### Finding the strain along [001] under uniaxial stress that gives Si3Ge3Sn2 (Cm) a chosen mean nearest-neighbour distance

At which strain along [001] under uniaxial stress does the mean nearest-neighbour distance of Si3Ge3Sn2 (Cm) reach 2.468 Å, within 0.001 Å? We answer this with calculations using r2SCAN in GPAW. The available settings are -0.8, 0, +0.8 and +1.6 %. Values between them cannot be run.

The first setting tried is +1.6 %, which gives 2.481 Å.

At this point the result is too high. It is known that stretching a crystal usually moves its atoms apart. Applying this, the next setting is 0 %, and the run gives 2.474 Å.

A linear estimate from the last two runs puts the target near −1.37 %. We use the closest available setting, −0.8 %. It gives 2.468 Å.

The value is close enough to the target of 2.468 Å, so no further run is needed.

All runs from this section are collected in the following table, in the order they were carried out.

| strain (%) | mean nearest-neighbour distance (Å) |
|---|---|
| 1.6 | 2.481 |
| 0 | 2.474 |
| −0.8 | 2.468 |